**Effect of biaxial strain in the (100) plane on the in-plane stress of In2Ni6BiSb (Pmm2)**

The aim is to find the biaxial strain in the (100) plane at which the in-plane stress of In2Ni6BiSb (Pmm2) reaches 0.890 GPa, within 0.200 GPa. This is determined by calculations with PBEsol in VASP. The admissible settings for a run are limited to -1, -0.5, +0.5 and +1 %.

Starting at +1 %, the calculation gives 1.779 GPa. At this stage the result was too high. It is known that more stretching needs more tensile stress. Accordingly, the search moved to -0.5 %, where the calculated value was -1.013 GPa.

A straight line through the last two runs reaches the target at about +0.52 %. The nearest available setting, +0.5 %, gives 0.930 GPa. This satisfies the tolerance. In total the search comprised three runs.

All calculations described above are summarized below in chronological order.

| strain (%) | in-plane stress (GPa) |
|---|---|
| 1 | 1.779 |
| -0.5 | -1.013 |
| 0.5 | 0.930 |